Using LDA in GPAW 26.7.0, I calculated the minimum direct gap for one candidate at a time, to find which of 12 crystals that contain lead reaches 1.062 eV within 0.080 eV. All structures had first been relaxed with PBEsol, and the calculations were made on those.

Each candidate's mean atomic mass, known in advance, is given below:

```
candidate           mean atomic mass (u)
HgPbSeS (P3m1)                    129.71
BaTi2PbO6 (I4mm)                   53.63
Cd5PbS6 (P3m1)                     80.13
CsNaPb2I6 (P4/mmm)                133.17
ZrPb2O6 (P-3m1)                    66.85
ZrSnPb2O6 (P4mm)                   72.03
Ba2GePbF12 (C2/m)                  48.90
Pb6Te2Se3S (Pm)                   147.28
ZrTiPb2O6 (I4/m)                   64.95
Ba2TiPbO6 (P4mm)                   62.57
Pb3Te2Se (P-3m1)                  159.30
NbPb2BiO6 (Pmm2)                   81.23
```

In earlier results for crystals that contain lead, the mean atomic masses and minimum direct gaps mostly move in opposite directions, a higher mean atomic mass going with a smaller minimum direct gap. I used this when choosing among the candidates.

Starting with Ba2TiPbO6, I obtained a minimum direct gap of 1.580 eV. Since this exceeds the target, I turned to a crystal with a higher mean atomic mass, namely NbPb2BiO6 (81.23 u), and obtained 1.570 eV. That is too high, so I took a crystal with a higher mean atomic mass next: CsNaPb2I6, with a mean atomic mass of 133.17 u. It gave 1.140 eV. This is the crystal I was looking for, so the search ends here.